### Target density among crystals of space group Pm-3m that contain oxygen

I look among 11 crystals of space group Pm-3m that contain oxygen for one with a density of 6.11 g/cm³ within 0.10 g/cm³, calculating each candidate in turn with PBEsol in SIESTA.

The mean atomic mass of each candidate is already known and is listed below.

| candidate | mean atomic mass (u) |
|---|---|
| Ba3SiO | 91.2 |
| Ba3PbO | 127.0 |
| Mg3CuO4 | 25.1 |
| WO | 99.9 |
| Na3IO | 42.4 |
| Ba3GeO | 100.1 |
| Sc4O | 39.2 |
| Y4O | 74.3 |
| K3IO | 52.0 |
| MgCu3O4 | 34.9 |
| Ba3SnO | 109.3 |

Earlier results for crystals of space group Pm-3m that contain oxygen show that those with a higher mean atomic mass mostly have a higher density. I used this to choose among the candidates.

The first candidate is Ba3GeO, with a density of 5.50 g/cm³.

That is too low, so I take a crystal with a higher mean atomic mass next: Ba3SnO, with 109.3 u. It gives 5.73 g/cm³.

A straight line through the last two results puts the target at a mean atomic mass of about 124.5 u. Of the remaining candidates, Ba3PbO comes nearest (127.0 u), and it gives 6.59 g/cm³.

The search ends here with no match. Judging by what I have computed and by the rule I followed, the mean atomic mass should lie between 109.3 u and 127.0 u. Among the candidates I have not yet tried, none lies there. Of all the crystals I did compute, Ba3SnO came closest, with 5.73 g/cm³.